The aim of this part was to find the biaxial strain in the (001) plane at which the volume per atom of YH3 (Fm-3m) reached 8.572 Å³, within 0.001 Å³. To answer this, calculations were run with r2SCAN in the unnamed code. The only settings at which runs could be carried out were -2.4, -1.2, 0, +1.2 and +2.4 %.

The first run, at -2.4 %, gave 8.567 Å³.

At this point the value was too low. From physics, stretching a crystal usually gives it more volume. Following this, 0 % was run next and gave 8.572 Å³. This result was close enough to the target of 8.572 Å³, and the search was stopped after two runs.